A target heat capacity at 300 K among crystals that contain thallium

The search covers 11 crystals that contain thallium. Target: a heat capacity at 300 K of 24.5 J/(K·mol of atoms), within 0.1 J/(K·mol of atoms). Each candidate is calculated in turn, with PET-OMAD-S in UPET 0.3.1. The table below gives the known mean atomic mass of each candidate.

| candidate | structure | mean atomic mass (u) |
|---|---|---|
| Ca3TlCd2 | P-3m1 | 91.57 |
| LuTlS2 | R-3m | 110.87 |
| InTlS2 | R-3m | 95.83 |
| LiTl | CsCl type | 105.66 |
| KTlO2 | R-3m | 68.87 |
| MgTl | CsCl type | 114.34 |
| Tl2Bi2TeSe3 | Cm | 148.90 |
| TlCu2S2 | I4/mmm | 79.12 |
| YTlS2 | R-3m | 89.35 |
| NaTlO2 | R-3m | 64.84 |
| TlSbTe2 | R-3m | 145.34 |

Earlier results cover crystals that contain thallium. In these, the heat capacity at 300 K is mostly higher where the mean atomic mass is higher. The search uses this as a guide.

The search starts with MgTl. The result is 25.5 J/(K·mol of atoms). The result is too high. Next is YTlS2, with a lower mean atomic mass (89.35 u). It gives 24.7 J/(K·mol of atoms). A straight line through the last two results points to a mean atomic mass of roughly 83.10 u. Among those left, TlCu2S2 is nearest with 79.12 u. Its result is 24.6 J/(K·mol of atoms). This is the crystal that was looked for. The search took three runs.